**Screening crystals that contain strontium for a target shear modulus**

Which of 11 crystals that contain strontium has a shear modulus of 87.0 GPa, to within 3.0 GPa? To answer this, candidates are calculated one after another with PET-OMat-S, using UPET. The table below records the volume per atom of the candidates, taken from earlier calculations.

| candidate | structure | volume per atom (Å³) |
|---|---|---|
| BaSr3Pb4 | Cm | 38.965 |
| Sr2CrCuO4 | P4/mmm | 13.996 |
| Sr2SbCl | P3m1 | 40.623 |
| Sr3AsBr3 | Pm-3m | 35.624 |
| Sr3Ru2S7 | C2/m | 21.926 |
| Sr2HfCrO6 | P4/mmm | 13.010 |
| Sr2MnFeO6 | P4/mmm | 11.813 |
| SrLiAl2InP4 | P-42m | 24.000 |
| Sr2MgCd3Bi2Sb2 | Cm | 32.308 |
| CsSrAl7Ge | P4mm | 23.623 |
| SrAl2 | cubic Laves | 23.684 |

Among crystals that contain strontium, earlier results indicate that a larger volume per atom mostly goes with a lower shear modulus. The selection of candidates is guided accordingly.

1. The search started from Sr2SbCl, for which the calculated shear modulus is 7.2 GPa.
2. Since the value falls short of the target, the next candidate was chosen with a smaller volume per atom. This is Sr2CrCuO4, at 13.996 Å³, and the result was 65.6 GPa.
3. As the value is too low, the search moved to a smaller volume per atom, taking Sr2MnFeO6 (11.813 Å³). The outcome was 85.8 GPa.

The result matches the target of 87.0 GPa, so this is the crystal that was looked for.